The question addressed here is at which pressure the change in volume per atom of Cs2InAgCl6 (Fm-3m) comes to −3.85 %, allowing a deviation of 0.30 %. Calculations with PET-OMat-S+D3(BJ), run in UPET, are used to answer it. Runs can be carried out at 0.5, 1, 1.5 and 2 GPa and at no other settings.

The initial run is made at 0.5 GPa and gives −1.65 %. The search began at one end of the settings, where the result turned out too high. Only one direction was left open after that, and the following run, at 1 GPa, gave −3.16 %.

The last step went in the right direction but not far enough, so the next run is made further on, at 2 GPa, and gives −5.72 %. Drawing a straight line through the two most recent results puts the target at about 1.27 GPa. The closest setting that can be used is 1.5 GPa, which gives −4.50 %. No available setting gives a result within the tolerance of the target. The two neighbouring settings 1 GPa and 1.5 GPa bracket −3.85 %, and the closer of them, 1.5 GPa, gives −4.50 %. A straight line between their results would reach the target at about 1.26 GPa.